### Selecting one of the crystals of space group I-4 by its band gap

The question here is which of 9 crystals of space group I-4 has a band gap of 4.1 eV, to within 0.2 eV. I calculated the band gap of the candidates one after another with optB88-vdW, using VASP.

Table 1 lists the volume per atom of each candidate, taken from earlier calculations.

```
candidate   volume per atom (Å³)
NaGa2AgTe4                  33.0
BeAu2SnS4                   21.3
In4SeC2S                    21.9
SiGeO4                      15.1
GeCO4                       11.1
AlInCu2Te4                  29.6
Ga4SeC2S                    16.8
Al4SeC2S                    16.1
Li2BeSnS4                   19.8
```

The choice of candidates was guided by earlier results for crystals of space group I-4, in which a larger volume per atom was mostly accompanied by a smaller band gap.

The search opened with BeAu2SnS4, which yielded 0.0 eV.

Since the result is below the target, the next candidate was GeCO4, with a smaller volume per atom of 11.1 Å³. This gave 4.1 eV.

This crystal is therefore the one I was looking for.